## Which of the sheets that contain tantalum has the wanted work function?

Question: which of these 9 sheets that contain tantalum reaches a work function of 5.266 eV, within 0.020 eV? We answer it with PBE+D3(BJ) in VASP, one candidate per run. The table below shows the mean nearest-neighbour distance for each candidate. These values come from earlier calculations.

| candidate | form | mean nearest-neighbour distance (Å) |
|---|---|---|
| TaNbO4 | 2 layers | 2.027 |
| TaSn3Se8 | 2 layers | 2.655 |
| Ta2CS2 | 2 layers | 2.328 |
| TaSnSe4 | single layer | 2.625 |
| HfTaPtSe6 | single layer | 2.549 |
| Ta2ReMoS8 | single layer | 2.416 |
| ZrTaSnS6 | 2 layers | 2.502 |
| Ta2SnSe6 | 2 layers | 2.637 |
| TaSe2 | turned 180°, Se over Ta | 2.598 |

This rule holds for sheets that contain tantalum in earlier results: if the mean nearest-neighbour distance is larger, the work function is mostly smaller. It guides the search.

Candidate 1 is ZrTaSnS6. We get a work function of 5.547 eV.

The result is too high, so we go to a larger mean nearest-neighbour distance. The next candidate is TaSe2 (mean nearest-neighbour distance 2.598 Å). We get 5.391 eV.

The result is too high. Next comes a crystal with a larger mean nearest-neighbour distance. We take Ta2SnSe6 (2.637 Å) and get 5.165 eV.

The linear estimate for the mean nearest-neighbour distance is about 2.620 Å. No crystal left matches it exactly. TaSnSe4 comes closest with 2.625 Å and gives 5.265 eV.

This matches the target of 5.266 eV. The search ends here.